We search for the strain along [110] under uniaxial stress that brings the volume per atom of MnFeCo6 (P4/mmm) to 9.738 Å³ ± 0.008 Å³, using LDA in VASP. The accessible settings are limited to -2.4, -1.6, -0.8 and 0 %.

A first calculation at 0 % returns 9.755 Å³. The current value is too high. It is known that stretching a crystal usually gives it more volume. Accordingly, -1.6 % comes next and yields 9.672 Å³. Since the target falls between the values at -1.6 % and 0 %, -0.8 % is tried next and gives 9.714 Å³. Between the neighbouring settings -0.8 % and 0 %, the result crosses 9.738 Å³, but neither setting lands within the tolerance. The nearest result is 9.755 Å³, at 0 %. Interpolating linearly between the two gives about -0.33 % for the target.